# Finding the pressure that gives W3MoS8 (Imm2) a chosen mean nearest-neighbour distance

We want the pressure at which W3MoS8 (Imm2) has a mean nearest-neighbour distance of 2.4032 Å, give or take 0.0010 Å, and find it with r2SCAN+rVV10 in VASP. The runs are restricted to 0, 2, 4 and 8 GPa. No other settings can be used.

We start at 4 GPa, which gives 2.3918 Å. As pressure usually brings the atoms closer together, and the result so far is too low, 0 GPa is tried next. It yields 2.4030 Å. The result lies within the tolerance, which ends the search after two runs.